For VBO4 (I-4), I determine with PET-OMat-S calculations in UPET the pressure at which the volume per atom comes to 13.304 Å³ within 0.200 Å³. The settings available to me were 0, 2, 4 and 6 GPa, and I have no results in between.

A first calculation at 0 GPa results in 15.019 Å³. At this point my result was too high. It is known that pressure lowers the volume per atom, so the next setting I chose was 4 GPa, and it yielded 12.421 Å³.

From a linear estimate based on the last two runs, I expect the target near 2.6 GPa. I run the closest available setting, 2 GPa, and obtain 13.415 Å³. This is close enough to 13.304 Å³ to meet the tolerance, and I stopped there.

Below, the runs appear in the order of their execution.

| pressure (GPa) | volume per atom (Å³) |
|---|---|
| 0 | 15.019 |
| 4 | 12.421 |
| 2 | 13.415 |